The target is a minimum direct gap of 3.00 eV for MgS (wurtzite), with a tolerance of 0.02 eV. Runs with PBEsol in GPAW are made at different values of the biaxial strain in the (0001) plane until it is met. Runs can be carried out at -1.6, -0.8, 0, +0.8 and +1.6 %, and at no other setting.

At 0 %, the first calculation gives 3.20 eV. The value so far exceeds the target. To find the direction, a second run is made at −1.6 %, which gives 3.34 eV.

Fitting a straight line through the last two runs suggests about +2.29 %. At +1.6 %, the nearest available setting, the value is 3.01 eV. This lies within the tolerance of the target, and the search ends.